# A crystal with the wanted longitudinal speed of sound, picked from crystals that contain cadmium

Looking for a longitudinal speed of sound of 3.9 km/s within 0.1 km/s among 12 crystals that contain cadmium, calculating one candidate at a time with PBE in VASP.

Below is the mean nearest-neighbour distance per candidate, as found in earlier calculations.

```
candidate           mean nearest-neighbour distance (Å)
CdPb2Te3 (P-3m1)                                  3.177
ZnCdGeSnO6 (R3)                                   1.985
CdPbF4 (P4/mmm)                                   2.444
MgCd3SeS3 (P3m1)                                  2.546
MgCdPCl (Pmm2)                                    2.496
Mg2ZnCdO4 (Amm2)                                  2.006
CaCdF4 (Pmmn)                                     2.381
CdS2 (Pa-3)                                       2.303
Cd2SeS (P4/mmm)                                   2.815
Cd2TeSe (P3m1)                                    2.734
Cd2HgSe2S (I-4m2)                                 2.639
ZnCd3Te2SeS (Pmm2)                                2.602
```

In earlier results for crystals that contain cadmium, those with a larger mean nearest-neighbour distance mostly showed a lower longitudinal speed of sound. So we lean on the mean nearest-neighbour distance when choosing.

Run 1 is Cd2TeSe, and the longitudinal speed of sound comes out as 3.2 km/s.

That falls short. Trying a smaller mean nearest-neighbour distance with CdPbF4 (2.444 Å) gives 3.9 km/s.

So this crystal is the one the search was after. Done after two runs.